MgZn4Cd3O8 (P3m1): adjusting biaxial strain in the (0001) plane to obtain a required in-plane stress

At which biaxial strain in the (0001) plane does the in-plane stress of MgZn4Cd3O8 (P3m1) reach 2.69 GPa, within 0.30 GPa? This is determined here through PBEsol calculations in VASP. Results can be obtained at -2, -1, +1 and +2 %. Intermediate or additional settings are not available.

The run at -2 % returns -3.18 GPa. At this stage the result is too low. It is known that more stretching needs more tensile stress. The search therefore moves to -1 %, where the value is -1.55 GPa.

A linear estimate from the last two results places the target near +1.6 %. At +2 %, the closest setting available, the value is 2.84 GPa. The target of 2.69 GPa is met at +2 %, with 2.84 GPa. The search took three runs.